This entry finds the biaxial strain in the (001) plane at which the mean nearest-neighbour distance of Co3PdPt2O6 (C2/m) reaches 1.9220 Å, within 0.0010 Å. Calculations with PBEsol in VASP supply each value. Only the settings -2.4, -1.2, 0, +1.2 and +2.4 % are available for this search.

The initial setting is 0 %, and the result is 1.9099 Å. The current value is too low. It is known that stretching a crystal usually moves its atoms apart. This points the search to +2.4 %, and the run there gives 1.9222 Å. This result is close enough to 1.9220 Å, and the search ends after two runs.